At which pressure does the mean nearest-neighbour distance of WMoSe2S2 (P-6m2) come to 2.471 Å, within 0.001 Å? I tried to answer this with SevenNet-l3i5+D3(BJ) calculations in SevenNet 0.13.0. I could only run the calculations at 0, 2, 4, 6 and 8 GPa, so the answer has to come from those settings.

The first calculation, at 0 GPa, comes out at 2.473 Å.

So far the value was too high. It is well established that pressure usually brings the atoms closer together, so the next setting to try was 2 GPa, and it gave 2.467 Å.

So the target of 2.471 Å cannot be hit with the settings on offer. It lies between the results for the neighbours 0 GPa and 2 GPa, neither within the tolerance. The best of the two is 0 GPa, with 2.473 Å. If the value changed in a straight line between them, it would reach the target at about 0.7 GPa.